To find the biaxial strain in the (110) plane that brings the density of MnFeNi6 (P4/mmm) to 8.713 g/cm³, within a tolerance of 0.030 g/cm³, a sequence of PBE calculations was run with VASP 6.6.1. Only the settings -2.4, -1.2, 0, +1.2 and +2.4 % are accessible to the calculations, which restricts the comparison to these points.

Starting at +1.2 %, one obtains 8.389 g/cm³. The result so far was too low, and since stretching a crystal usually lowers its density, the next run used -1.2 %, which gave 8.668 g/cm³. Continuing in the same direction, the next run at -2.4 % returns 8.797 g/cm³. The target of 8.713 g/cm³ falls between the results for -2.4 % and -1.2 %, two neighbouring settings, and since neither is within the tolerance, the search concluded without a match. The closest result is that of -1.2 %, at 8.668 g/cm³, while a straight line between the two points meets the target at about -1.6 %.